We look for a crystal with a change in volume per atom of 0.8 % within 0.1 % among 12 magnesium-doped crystals that contain nitrogen. Each candidate gets its own PBEsol calculation in the unnamed plane-wave code.

We start from the distance to the site's neighbours of the candidates, which earlier calculations provide and the following table shows.

| candidate | crystal structure | defect | mean distance to neighbours (Å) |
|---|---|---|---|
| Y3Sc2InN6 | P3m1 | Mg-doped, cell of 36 atoms | 2.3551 |
| ScAl2GaN4 | Pm | Mg-doped, +3% biaxial strain in the (010) plane, cell of 32 atoms | 2.0767 |
| Hf3N4 | I-43d | Mg-doped, cell of 56 atoms | 2.3517 |
| ScInN2 | R-3m | Mg-doped, +1.6% biaxial strain in the (0001) plane, cell of 28 atoms | 2.3212 |
| YScIn2N4 | R-3m | Mg-doped, cell of 32 atoms | 2.2992 |
| Y2ScInN4 | C2/m | Mg-doped, cell of 32 atoms | 2.3540 |
| HfN | rock salt | Mg-doped, cell of 54 atoms | 2.2237 |
| YSc3AlN5 | Cm | Mg-doped, cell of 30 atoms | 2.2886 |
| Si3N4 | P31c | Mg-doped, cell of 28 atoms | 1.9700 |
| InAuGe2N4 | I-4 | Mg-doped, cell of 32 atoms | 2.1532 |
| Al2GaN3 | P3m1 | Mg-doped, cell of 48 atoms | 2.0276 |
| GaN | zinc blende | Mg-doped, cell of 32 atoms | 2.0406 |

For magnesium-doped crystals that contain nitrogen, earlier results link a larger distance to the site's neighbours mostly to a smaller change in volume per atom. We pick candidates with this in mind. The first candidate is Mg-doped Hf3N4, and its change in volume per atom comes out as 0.1 %. Too low, so we turn to a smaller distance to the site's neighbours and pick Mg-doped YSc3AlN5 (2.2886 Å). The result is −0.3 %. The rule of thumb fails for Mg-doped YSc3AlN5: its result moves away from the target. The distance to the site's neighbours is not all that counts, and the search continues. Since the value is too low, we choose Mg-doped HfN, with a smaller distance to the site's neighbours of 2.2237 Å, and obtain −0.3 %. Since the value is too low, we choose Mg-doped ScAl2GaN4, with a smaller distance to the site's neighbours of 2.0767 Å, and obtain −1.0 %. This result for Mg-doped ScAl2GaN4 departs from the target despite its distance to the site's neighbours, so the rule of thumb has limits. The search goes on. We need a smaller distance to the site's neighbours and take Mg-doped Si3N4, with 1.9700 Å. It returns 3.1 %. Fitting a straight line to the last two results places the target at a distance to the site's neighbours of about 2.0299 Å. Mg-doped Al2GaN3, at 2.0276 Å, is the closest of those left, and its result is 0.9 %. With this the target 0.8 % is reached, and this crystal is our answer. The search uses six runs.